Tuning the volume per atom of ScAlO3 (R3c) by strain along [0001] under uniaxial stress

Exercise: at which strain along [0001] under uniaxial stress does the volume per atom of ScAlO3 (R3c) reach 9.624 Å³, within 0.010 Å³? Calculations with SevenNet-l3i5+D3(BJ) in SevenNet 0.13.0 answer this. The available settings are limited to -3.6, -2.4, -1.2 and 0 %.

Start at 0 %: the result is 9.832 Å³. The value is too high. We know that stretching a crystal usually gives it more volume, so -1.2 % is the setting to try, and it yields 9.762 Å³. Drawing a straight line through the last two points puts the target near -3.6 %. We run the nearest setting, -3.6 %, and get 9.620 Å³. The result meets the target 9.624 Å³ within the tolerance, so no further run is needed.